### Tuning the density of states near the Fermi level of NiIr7 (C2/m) through the biaxial strain in the (100) plane

The aim here is to find the biaxial strain in the (100) plane at which NiIr7 (C2/m) has a density of states near the Fermi level of 1.11 states/eV per atom, to within 0.01 states/eV per atom, using PBE in CP2K. We used crystal structures relaxed earlier with PBEsol. The calculations are limited to a fixed set of settings, namely -1.2, 0, +1.2 and +2.4 %.

Our first run is at 0 % and gives 1.07 states/eV per atom.

This is too low, and a single run does not show which way to go, so a second run follows at +1.2 %. It gives 1.11 states/eV per atom. With the result inside the tolerance around the target of 1.11 states/eV per atom, the search is complete.